## A target degree of spin polarisation near the Fermi level among crystals that contain calcium

One candidate at a time, the degree of spin polarisation near the Fermi level of 9 crystals that contain calcium is calculated with PBEsol in SIESTA 5.4.2 until one comes to 25.26 % within 4.00 %.

Known values of mean atomic mass for all candidates are as follows.

| candidate | structure | mean atomic mass (u) |
|---|---|---|
| Ca2ZrRuO6 | Fm-3m | 36.8 |
| CaMn2CdBi4 | Pmm2 | 137.3 |
| SrCaCo2O5 | Pmmm | 36.2 |
| CaCo2As2 | I4/mmm | 61.6 |
| SrCaTaFeO6 | F-43m | 46.0 |
| CaY2CrO6 | R-3 | 36.6 |
| Ca2TiCrO6 | P4/mmm | 27.6 |
| SrCaFeBiO6 | F-43m | 48.9 |
| SrCaCr2O5 | Pmmm | 34.6 |

For crystals that contain calcium, earlier data link a higher mean atomic mass to a lower degree of spin polarisation near the Fermi level in most cases, and this steers the selection.

A first calculation, for SrCaCr2O5, gives 89.63 %. Too high, so the search moves to a higher mean atomic mass and takes CaCo2As2, with 61.6 u. The result is 20.84 %. By a linear estimate, the target corresponds to a mean atomic mass of about 59.9 u. Of the remaining candidates, SrCaFeBiO6 is closest at 48.9 u. Its result is 83.39 %. Search closed without a match. On the results so far and the rule guiding the search, the wanted crystal should have a mean atomic mass between 48.9 u and 61.6 u, but none of the untried candidates falls within that range. The nearest result was that of CaCo2As2, at 20.84 %.